Calculations with PBEsol in ABINIT, made one candidate at a time, are used to find which of 12 crystals that contain magnesium reaches a band gap of 2.374 eV, within 0.200 eV. The structures used here come from an earlier relaxation with PBE, a different method from the one used for the values. Each candidate comes with a known mean atomic mass, listed here:

```
candidate     structure  mean atomic mass (u)
Mg2Zn2TeSe3        Fmm2                    68
MgO               Pm-3n                    20
Sr2CaMgF8        I4/mmm                    33
MgZnTe2             R3m                    86
YbMg2Bi2          P-3m1                   128
Mg2ZnSe2S         I-4m2                    51
Mg2SiO4          spinel                    20
MgSiP2            I-42d                    29
MgSnPb4Se4S2       P2/m                   113
CsRbMg2I6         P-6m2                   103
Mg3P2O8          P2_1/c                    20
MgCdGe2O6            R3                    38
```

Among crystals that contain magnesium, a higher mean atomic mass has usually gone together with a smaller band gap. That pattern steers the search.

The first candidate is Mg2Zn2TeSe3, with a band gap of 1.418 eV.

That is too low, so the next candidate should have a lower mean atomic mass: Mg2ZnSe2S, with 51 u. It gives 1.915 eV.

A linear estimate from the two latest results places the target at about 35 u in mean atomic mass. Sr2CaMgF8, at 33 u, is the closest remaining candidate, giving 6.045 eV.

From the last two results, the linear estimate is a mean atomic mass of about 49 u. MgCdGe2O6 comes nearest among those not yet tried, with 38 u, and gives 2.235 eV.

This is the crystal being sought, so the search ends here.